The question is which of 12 crystals of space group P2/m has a formation energy of -0.7288 eV/atom, within 0.0800 eV/atom. The formation energy is calculated with r2SCAN in VASP 6.6.1, one candidate at a time. The table below lists the mean nearest-neighbour distance of every candidate, taken from earlier calculations.

\begin{tabular}{lr}
\hline
candidate & mean nearest-neighbour distance (Å) \\
\hline
HfCd4SnO8 & 2.1328 \\
InAgAu2Sn4 & 2.8328 \\
TiPtP2Cl2 & 2.3027 \\
V6CN5 & 2.0332 \\
ScAlIn2N4 & 2.1916 \\
ScAg2BiS4 & 2.6905 \\
PtSnTe4 & 2.8033 \\
MnGaTe2I & 2.7903 \\
Mg2ZnCd3O6 & 2.1063 \\
ZrHfTi2N4 & 2.1549 \\
Si3Sn & 2.4185 \\
Nb6CN5 & 2.1866 \\
\hline
\end{tabular}

The choice is guided by earlier results for crystals of space group P2/m, in which the formation energy is mostly higher where the mean nearest-neighbour distance is larger.

The calculation for Mg2ZnCd3O6, taken first, yields -1.7701 eV/atom.

The result is too low, which points to a larger mean nearest-neighbour distance. The next candidate is therefore Si3Sn, with a mean nearest-neighbour distance of 2.4185 Å, and it gives 0.1219 eV/atom.

A linear estimate from the last two results places the target near a mean nearest-neighbour distance of 2.2781 Å. The closest remaining candidate is TiPtP2Cl2 (2.3027 Å), which gives -0.4756 eV/atom.

The last two results, joined by a straight line, point to a mean nearest-neighbour distance of about 2.2536 Å. Of the remaining crystals, ScAlIn2N4, with 2.1916 Å, is closest and gives -0.7702 eV/atom.

This crystal is therefore the one sought, found after four runs.